Here we search for the share of Sc replaced by Al that gives ScN (rock salt) a volume per atom of 11.203 Å³, within 0.100 Å³. Each run is a calculation with PBEsol in the unnamed code. One practical point before we go on: calculations can be done only at 0, 25, 50, 75 and 100 %.

Our first run is at 100 %. It gives 8.274 Å³. Here is what we know so far: the first run used the end of the range, and its value is too low. The remaining settings all lie on one side of it. Trying 50 % next, we get 9.915 Å³.

A straight line through the last two runs reaches the target at about 11 %. The nearest setting available is 0 %, and it gives 11.134 Å³. That meets the target: at 0 %, the value is 11.134 Å³. We needed three runs to get here.

For an overview, the following table collects all the runs in the order they were carried out.

| share replaced (%) | volume per atom (Å³) |
|---|---|
| 100 | 8.274 |
| 50 | 9.915 |
| 0 | 11.134 |